Goal: a minimum direct gap of 3.22 eV for Sr2ZrSnO6 (Amm2), within 0.02 eV, by adjusting the pressure. Calculations: PBE, VASP. Runs are possible at 0, 2, 4 and 8 GPa and at no other settings.

Starting at 0 GPa, I get 2.73 eV. The next run uses 2 GPa and gives 2.86 eV. I chose it because the first run, made at the extreme setting, gave a result that was too low, so only settings on one side were left. The linear estimate from the last two points is about 7.5 GPa. I ran the closest available setting, 8 GPa, and got 3.21 eV. That is close enough to 3.22 eV, so I ended the search here.